Calculations with PET-OMAD-S, performed in UPET, are used to locate the share of I replaced by F at which RbI (rock salt) has a volume per atom of 39.413 Å³, within 1.000 Å³. Calculations are available only at the following settings: 0, 25, 50, 75 and 100 %.

At 25 %, the starting point, the calculation returns 44.241 Å³. This is too high, and a single run does not show which way to go, so a second run is made at 75 %. It gives 32.424 Å³.

On a linear estimate from the last two runs, the target lies near 45 %. The nearest setting on offer is 50 %, with a result of 39.290 Å³. The value is acceptably close to 39.413 Å³, and no further runs are required.